Tuning the longitudinal speed of sound of HgSe (zinc blende) by share of Se replaced by S

For HgSe (zinc blende), the share of Se replaced by S that gives a longitudinal speed of sound of 2.92 km/s, within 0.01 km/s, is sought with PET-MAD-S 1.6 calculations in UPET. Only the settings 0, 25, 50, 75 and 100 % are available for runs.

A first calculation at 100 % yields 3.06 km/s.

The first run used the extreme setting and gave a value that is too high, so only settings on one side remain. The next is 50 %, which gives 2.98 km/s.

The step helped but fell short. A run further on, at 25 %, yields 2.92 km/s.

This is within tolerance of the target, 2.92 km/s, and the search ends after three runs.